### Strain along [001] under uniaxial stress needed to reach a target mean nearest-neighbour distance in Y2GeS4 (I-4m2)

We look for the strain along [001] under uniaxial stress at which the mean nearest-neighbour distance of Y2GeS4 (I-4m2) equals 2.7331 Å, allowing a tolerance of 0.0006 Å. The answer comes from calculations with MACE-MPA-0 in MACE. The data set covers the settings 0, +0.75, +1.5 and +2.25 % and no others.

At 0 %, the starting point, the result is 2.7189 Å. The value so far is too low. Since stretching a crystal usually moves its atoms apart, the next setting to try is +1.5 %, which gives 2.7335 Å. This is close enough to 2.7331 Å to stop, after two runs in total. Exactly 2.7331 Å would lie at about +1.459 %, according to an interpolation between the runs.